## Finding a crystal with a chosen band gap among crystals of space group P1

We have 9 crystals of space group P1 and want the one whose band gap is 2.6 eV, give or take 0.1 eV. Each candidate is calculated separately with PBE in CP2K. The crystal structures were relaxed beforehand with PBEsol, not with the method used for these values. The mean atomic mass of each candidate, known in advance, is listed here.

```
candidate	mean atomic mass (u)
Zr2HfSi3N8	39.80
Zn5TeSeS3	62.97
PtSn3P2	102.19
Sc2TeSeO	62.50
MnIrB2P2	55.12
HfSi4Ge3O16	31.86
HfSiGe4Sn2O16	41.27
TaNbN	95.95
Si8Ge3Sn	46.77
```

What helps in picking candidates is that, for crystals of space group P1, earlier results mostly pair a higher mean atomic mass with a smaller band gap.

Starting with HfSi4Ge3O16, the result is 4.5 eV. We are above the target, so I chose Sc2TeSeO, which has a higher mean atomic mass (62.50 u). The calculation gives 0.0 eV. Drawing a straight line through the last two points, the target sits near a mean atomic mass of 44.80 u. The closest remaining crystal is Si8Ge3Sn, at 46.77 u, which gives 0.5 eV. We are below the target, so I chose Zr2HfSi3N8, which has a lower mean atomic mass (39.80 u). The calculation gives 2.6 eV. So this crystal is the one, found after four runs.